The aim is to find the biaxial strain in the (010) plane at which the band gap of Sc2SiGeO7 (Cm) equals 6.216 eV, within a tolerance of 0.020 eV. The calculations use HSE06 in VASP. The geometries were not optimised in this step, having previously been relaxed with PBE. The set of settings at which calculations were possible is limited to 0, +0.8, +1.6 and +2.4 %.

The starting point is 0 %, for which the calculation returns 6.390 eV. A value that is too high at an extreme setting leaves only one direction open. Accordingly, +0.8 % was examined next, and it gave 6.351 eV. The change was in the right direction but insufficient. Continuing in the same direction, a calculation at +1.6 % gives 6.271 eV. A straight line through the last two results reaches the target at about +2.15 %. The nearest available setting is +2.4 %, which gives 6.184 eV. No available setting meets the target. The target of 6.216 eV lies between the results for the neighbouring settings +1.6 % and +2.4 %, yet neither result falls within the tolerance. The closer of the two is +2.4 %, with 6.184 eV. Linear interpolation between them reaches the target at approximately +2.11 %.